## Searching crystals of space group R-3 for a target density

Which of 10 crystals of space group R-3 had a density of 6.66 g/cm³, within 0.20 g/cm³? To find out, we calculated the density of one candidate at a time, using PBEsol in GPAW 26.7.0. Before starting, we collected the known mean atomic mass of each candidate in a table.

```
candidate,mean atomic mass (u)
MgTiF6,23.3
In6WO12,56.0
PdPt3As8,107.6
Ba2SrWO6,64.2
MgZrF6,28.7
MnBO3,22.7
MgHfF6,39.6
CuSnO3,46.1
Pd2PtTe6,130.4
TiTaAl10,41.6
```

Our choice was guided by earlier results for crystals of space group R-3. In those, a higher mean atomic mass had mostly come with a higher density.

1. We started with MgHfF6. Its density was 4.15 g/cm³.
2. This was too low, so next we chose a crystal with a higher mean atomic mass: Ba2SrWO6, whose mean atomic mass is 64.2 u. It gave 6.81 g/cm³.

Its result fell within the tolerance of the target, and we ended the search after two runs.